Question: at which share of P replaced by N does the lattice parameter a of GaP (zinc blende) reach 4.70 Å, within 0.05 Å? I answer it with LDA calculations in SIESTA. The settings available to me are 0, 25, 50, 75 and 100 %, and no others.

At 0 % the first run gives 5.42 Å. With the first run at an end of the range and its value too high, only settings on one side remain. I tried 25 % and got 5.18 Å.

Drawing a straight line through the last two results, I expect the target near 75 %. I run the closest setting, 75 %, and get 4.72 Å. That is within the tolerance, so I stop here after three runs.